Target: a density of 10.600 g/cm³ ± 0.040 g/cm³ for Fe3Ni3Pt (R3m). Runs with EAM in LAMMPS vary the biaxial strain in the (0001) plane until the target is met. Runs are possible only at -2.4, -1.2, 0, +1.2 and +2.4 %.

A run at +1.2 % opens the search with 10.750 g/cm³.

Because stretching a crystal usually lowers its density, a value that is too high calls for a step toward +2.4 %. That run yields 10.584 g/cm³.

With this result inside the tolerance, the search ends. It takes two runs in all.